Finding the strain along [100] under uniaxial stress that gives TiNbAl6 (Cmmm) a chosen volume per atom

Which strain along [100] under uniaxial stress gives TiNbAl6 (Cmmm) a volume per atom of 16.192 Å³, within 0.010 Å³? To find out, we calculate the volume per atom with optB88-vdW in SIESTA 5.4.2 at several settings. We can carry out runs at -1.5, -1, -0.5 and 0 % and at no other settings.

Starting at 0 %, we find 16.250 Å³. So far the value is too high. Physics gives a clear hint here: stretching a crystal usually gives it more volume. Following that hint, we move to -0.5 % and obtain 16.186 Å³. That is close enough to the target of 16.192 Å³, so we stop.